# Searching among crystals that contain iodine for a given band gap

The task: find which of 11 crystals that contain iodine reaches a band gap of 3.538 eV, within 0.100 eV, calculating one candidate at a time with PBEsol in VASP 6.6.1. The table lists the formation energy of each candidate from earlier calculations.

```
candidate  structure  formation energy (eV/atom)
CsGeI3           R3m                     -1.0156
NaIF2           R-3m                     -1.7411
Pd2Sb2PI        P2_1                     -0.2816
Li6HS2I           C2                     -1.0384
NaBiPI           R3m                     -0.5436
K4I3Cl         Im-3m                     -1.6333
Ag2HIO          Pnma                     -0.4181
Cd2AsI           R3m                     -0.2641
Li2SnPbI6     P4/mmm                     -0.6760
Cs3NaI4        Pm-3m                     -1.5615
Cs2RbI3       I4/mmm                     -1.6752
```

In earlier results for crystals that contain iodine, formation energy and band gap mostly move in opposite directions, a higher formation energy coming with lower values of band gap. The next candidate is chosen accordingly. For Li6HS2I, the first candidate, the band gap is 2.948 eV. The value is too low, so K4I3Cl is tried next for its lower formation energy of -1.6333 eV/atom. It gives 3.492 eV. The search therefore ends here with the crystal sought.